We searched 11 crystals that contain magnesium for a crystal whose volume per atom equals 12.45 Å³ to within 0.80 Å³, calculating one candidate at a time with SevenNet-l3i5 in SevenNet 0.13.0. Known values of the mean atomic mass for all candidates were as follows.

| candidate | structure | mean atomic mass (u) |
|---|---|---|
| MgZn2O3 | I-4m2 | 34 |
| Mg2AgSn2 | I4_1/amd | 79 |
| MgSnBi2 | R3m | 140 |
| Mg3ZnO4 | I4/mmm | 25 |
| MgZn2CdO4 | Amm2 | 41 |
| Sr3MgO | Pm-3m | 61 |
| Y6MgAg | P-6m2 | 83 |
| LiMg2Au | Heusler | 63 |
| MgZn2Au3 | P-3m1 | 124 |
| Mg2CuGeO4 | R3m | 31 |
| NaMgSb | P4/nmm | 56 |

Candidates were selected using the trend found earlier for crystals that contain magnesium: a higher mean atomic mass mostly came with a larger volume per atom.

A first calculation for Y6MgAg yielded a volume per atom of 29.17 Å³.

Since the value exceeded the target, the next candidate had a lower mean atomic mass. This was Mg2CuGeO4 (31 u), which gave 10.54 Å³.

Fitting a straight line to the last two points gave a mean atomic mass of roughly 36 u for the target. The candidate nearest to this, MgZn2O3 (34 u), gave 12.34 Å³.

With this result, the crystal that was looked for had been found.